# Tuning the strain normal to the plane of RuGe (P2_13) by biaxial strain in the (001) plane

We ask at which biaxial strain in the (001) plane the strain normal to the plane of RuGe (P2_13) reaches 1.013 %, within 0.200 %, and answer with PBEsol calculations in Quantum ESPRESSO 7.5. Runs are available at -1.5, -0.75, +0.75 and +1.5 % and at no other setting.

The search begins at −1.5 %, which gives 1.841 %. The value so far is too high. Since a crystal that is stretched in a plane usually gets thinner across it, the search moves to −0.75 %, which gives 0.893 %. The result lies within the tolerance, which ends the search after two runs.